The question here is which share of Ge replaced by Si gives Ge (diamond) a density of 5.2 g/cm³, within 0.1 g/cm³, and we settled it with PBEsol calculations in GPAW. The available runs are restricted to 0, 37.5, 50, 87.5 and 100 %, and intermediate settings were not computed.

Starting at 50 %, we obtain 3.9 g/cm³.

Since the value is too low and one run cannot tell which way to go, we checked 0 % as well and found 5.2 g/cm³.

The result falls within the tolerance, so no further runs are needed. In total the search took two runs.